The task is to find, among 10 crystals of space group R3m, a crystal with a maximum zone-centre phonon frequency without LO shift of 461.5 cm⁻¹, within 20.0 cm⁻¹. Candidates are calculated one at a time with PET-OMat-S in UPET.

For every candidate, the mean atomic mass is known in advance, as listed here.

| candidate | mean atomic mass (u) |
|---|---|
| GeSnN2 | 55 |
| Hg5TeSeS3 | 131 |
| TiCoRu3Si10 | 46 |
| GaB4PN4 | 20 |
| Al2CoNi | 43 |
| Mn2NiPdSb2 | 86 |
| Al4BSb2As3 | 59 |
| Zr2Ti5C3N4 | 37 |
| AlCdSbSe | 85 |
| Ta3Mn3Al2 | 95 |

The choice of candidates follows a trend seen in earlier results for crystals of space group R3m, where a higher mean atomic mass mostly goes with a lower maximum zone-centre phonon frequency without LO shift. The first candidate is Mn2NiPdSb2, with a calculated maximum zone-centre phonon frequency without LO shift of 220.8 cm⁻¹. The result is too low. The next candidate, Al4BSb2As3, has a lower mean atomic mass (59 u) and gives 593.4 cm⁻¹. Since the value exceeds the target, a crystal with a higher mean atomic mass is chosen next. This is AlCdSbSe, at 85 u, which gives 328.9 cm⁻¹. Outcome of the screening: no match. Expected range of mean atomic mass, from the results and the search rule: 59 u to 85 u. Untried candidates in that range: none. Closest computed value: 593.4 cm⁻¹, for Al4BSb2As3.